This search concerns Zn2SeS (P-4m2) and its density. The target is 4.80 g/cm³, with a tolerance of 0.01 g/cm³. The setting to vary is the biaxial strain in the (001) plane, and the runs use Stillinger-Weber in LAMMPS. The only settings that can be computed are -3, -2, -1 and 0 %.

The first setting tried is 0 %. The calculation gives 4.67 g/cm³. At this point the value is too low. The relevant fact is that stretching a crystal usually lowers its density. This points to -2 % as the next setting. The run gives 4.76 g/cm³. A linear estimate from the last two runs puts the target near -2.9 %. The closest setting that can be used is -3 %. The run there gives 4.80 g/cm³. The result lies within the tolerance. The search took three runs in total.